## Candidates from films with (100) faces that contain silicon with a target work function

Candidates: 12 films with (100) faces that contain silicon. Target: a work function of 4.760 eV, within 0.030 eV. Method PBEsol, code GPAW, one candidate per run.

The mean nearest-neighbour distance of each candidate is known from previous calculations:

| candidate | crystal structure | film | mean nearest-neighbour distance (Å) |
|---|---|---|---|
| Si2Sn(100) | I4/mmm | 5.0 Å | 2.61 |
| TiVSi2(100) | Immm | 6.8 Å | 2.50 |
| HfCo2Si2(100) | I4/mmm | 3.7 Å | 2.31 |
| NbIrSi(100) | Pnma | 12.8 Å | 2.47 |
| TaMoSi2Ge2(100) | C2/m | 12.2 Å | 2.61 |
| Zr2SiGe(100) | Pmn2_1 | 3.8 Å | 2.60 |
| CoPtSiGe(100) | Pmn2_1 | 5.2 Å | 2.30 |
| CeRu2Si2(100) | I4/mmm | 6.2 Å | 2.50 |
| Ir2RuSi6(100) | I4/mmm | 5.9 Å | 2.40 |
| Ti2NiIrSi2(100) | Pmn2_1 | 7.4 Å | 2.37 |
| Si5Ge3C2(100) | Imm2 | 7.0 Å | 2.07 |
| ZrCuSiP(100) | P4/nmm | 7.1 Å | 2.42 |

For films with (100) faces that contain silicon, previous results link a larger mean nearest-neighbour distance to a smaller work function in most cases, which informs the next choice. First calculated: CoPtSiGe(100), at 4.811 eV. The result exceeds the target. Next is a crystal with a larger mean nearest-neighbour distance, HfCo2Si2(100) (2.31 Å), which gives 4.746 eV. The target value 4.760 eV is met by this crystal, and the search stops.